### Searching crystals of two elements for a crystal with the wanted volume per atom

The question is which of 11 crystals of two elements has a volume per atom of 10.0 Å³, within 0.7 Å³. I calculate the volume per atom with PBEsol+D3(BJ) in VASP, one candidate at a time. The mean atomic mass is known for all candidates, as listed below.

```
candidate,mean atomic mass (u)
WC (rock salt),97.93
Fe2O3 (R-3c),31.94
SnTe3 (Fm-3m),125.38
NiSi2 (fluorite),38.29
LiH (rock salt),3.97
K3Ge (Fm-3m),47.48
Li2O (antifluorite),9.96
CuO (Cccm),39.77
Sc2C (antifluorite),33.97
PdTe2 (CdI2 type),120.54
In3Sb (Cu3Au type),116.55
```

I let earlier results for crystals of two elements guide the choice. In those, the volume per atom is mostly larger where the mean atomic mass is higher. The first candidate is LiH, with a volume per atom of 7.2 Å³. Too low, so I move to a higher mean atomic mass. Li2O has 9.96 u and comes out at 7.6 Å³. The result falls short, so a crystal with a higher mean atomic mass comes next. For Fe2O3 (31.94 u) I get 8.4 Å³. The value is too low. Next is CuO, with a higher mean atomic mass of 39.77 u, and it gives 10.4 Å³. That is within the tolerance, so this is the crystal the search was for.